# Selecting a crystal from crystals that contain niobium by its density

Among 13 crystals that contain niobium, a crystal with a density of 9.5 g/cm³ is sought, with a tolerance of 0.3 g/cm³. Each candidate is calculated in turn, using LDA in SIESTA 5.4.2. The candidates and their known mean atomic masses are listed below.

| candidate | structure | mean atomic mass (u) |
|---|---|---|
| TiNbIr2O8 | Imm2 | 54.4 |
| TaNb3O10 | Cm | 44.3 |
| HfNbW2Mo2 | Imm2 | 138.5 |
| Nb2W | P-3m1 | 123.2 |
| ScTaNbAlO8 | Cm | 39.5 |
| NbVN2 | P-3m1 | 43.0 |
| NbHN | Pmn2_1 | 36.0 |
| Nb6AlBi | Pm-3 | 99.2 |
| TaNb3O8 | P2/m | 49.0 |
| Nb4SiCN2 | C2/m | 55.0 |
| Sc2HfNbAg4 | Pmm2 | 99.1 |
| Ta5NbW6 | Cm | 175.1 |
| ZrNb2Pb3O9 | Pm | 69.5 |

Earlier results for crystals that contain niobium show that those with a higher mean atomic mass mostly have a higher density. This guides the choice of candidates.

The first candidate is ZrNb2Pb3O9. Its density comes out as 8.7 g/cm³. Being below the target, this calls for a candidate with a higher mean atomic mass. Sc2HfNbAg4, at 99.1 u, gives 9.4 g/cm³. This value is within the tolerance. The search thus ends after two runs with this crystal.